Which of 11 films with (10-10) faces has a surface energy of 3.009 J/m², within 0.100 J/m²? We calculate the surface energy with PET-OMAD-S in UPET 0.3.1, one candidate at a time. For each candidate, the mean nearest-neighbour distance is known from earlier calculations, as shown in the table.

\begin{tabular}{lrrr}
\hline
candidate & crystal structure & film & mean nearest-neighbour distance (Å) \\
\hline
Ti3CN2(10-10) & P-3m1 & 10.4 Å & 2.01 \\
Cd2SeS(10-10) & P6\_3mc & 7.3 Å & 2.49 \\
AlAs(10-10) & wurtzite & 6.9 Å & 2.41 \\
CuAu2Sn3(10-10) & P-3m1 & 11.1 Å & 2.67 \\
Al2Ga3InSb6(10-10) & P31m & 6.6 Å & 2.64 \\
TaCr2(10-10) & P6\_3/mmc & 12.6 Å & 2.49 \\
TiNbC2(10-10) & R-3m & 5.4 Å & 2.02 \\
ZnPtSn2(10-10) & P-3m1 & 3.8 Å & 2.61 \\
GaN(10-10) & wurtzite & 11.0 Å & 1.89 \\
Nb2CN(10-10) & R-3m & 5.4 Å & 2.03 \\
ZnTe(10-10) & wurtzite & 3.8 Å & 2.57 \\
\hline
\end{tabular}

Among films with (10-10) faces, earlier results show the surface energy mostly falling as the mean nearest-neighbour distance rises: a larger mean nearest-neighbour distance usually means a lower surface energy. This guides the search.

Starting with CuAu2Sn3(10-10), we get a surface energy of 0.720 J/m².

We need a higher result, which points to a smaller mean nearest-neighbour distance. Nb2CN(10-10), with 2.03 Å, gives 2.995 J/m².

That is close enough to the target of 3.009 J/m², so the search ends with this crystal after two runs.